# On the choice of share of Pb replaced by Mg for a specified maximum zone-centre vibration frequency in PbS (rock salt)

We determine the share of Pb replaced by Mg for which the maximum zone-centre vibration frequency of PbS (rock salt) comes to 255 cm⁻¹, within 10 cm⁻¹, by a sequence of calculations with PBEsol in Quantum ESPRESSO. At settings other than 0, 25, 75 and 100 %, no runs could be done.

The calculation at 25 % serves as a starting point and gives 158 cm⁻¹.

The value lies below the target. To establish the direction of change, a further run is made at 0 %, which yields 114 cm⁻¹.

A straight line through the last two runs reaches the target at about 80 %. The nearest available setting is 75 %, which gives 258 cm⁻¹.

This result is close enough to the target of 255 cm⁻¹, so the search stops here, after three runs in total.